### VW2Si6 (C2/m): adjusting the share of Si replaced by Ge to set the volume per atom

The task is to find the share of Si replaced by Ge that gives VW2Si6 (C2/m) a volume per atom of 14.6 Å³ within 0.1 Å³. Each run is an r2SCAN calculation in the unnamed plane-wave code. Calculations can only be done at 0, 33.3, 50, 83.3 and 100 %.

A first calculation at 50 % returns 14.0 Å³.

Too low, and one result says nothing about the direction. The next run, at 83.3 %, gives 14.6 Å³.

That meets the target of 14.6 Å³: at 83.3 % the value is 14.6 Å³, after two runs in total.